The target is a density of 6.65 g/cm³, with a tolerance of 0.30 g/cm³. The candidates are 12 crystals of space group C2/m. The density comes from PBEsol calculations in VASP, one crystal at a time.

For all candidates, the mean atomic mass is known in advance. It is listed here.

| candidate | mean atomic mass (u) |
|---|---|
| ScAlInN3 | 38 |
| In2Ag | 113 |
| Ti7NbN8 | 34 |
| Zr5CN4 | 52 |
| Sr2SiCN4 | 34 |
| Fe9CoPt2 | 79 |
| Ba2Ni5Ge4 | 78 |
| Ca2VPtO6 | 42 |
| Ta2MoC3 | 82 |
| Na3Sc2InS6 | 39 |
| NaLiCo2O4 | 26 |
| ZrNb4N5 | 53 |

Earlier data on crystals of space group C2/m link the mean atomic mass to the density. A higher mean atomic mass there mostly means a higher density. This directs the search.

First candidate: Na3Sc2InS6, with a density of 3.21 g/cm³.

This is too low. A crystal with a higher mean atomic mass is next: Ba2Ni5Ge4, with 78 u. It gives 6.99 g/cm³.

Too high. ZrNb4N5 is chosen next for its lower mean atomic mass of 53 u. The result is 8.23 g/cm³.

ZrNb4N5 did not behave as the rule of thumb expects. Its result went further from the target. So the mean atomic mass alone does not decide. Since the result is above the target, I picked Ca2VPtO6, with a lower mean atomic mass of 42 u. Its result is 6.44 g/cm³.

The crystal meets the target. No further candidates are needed.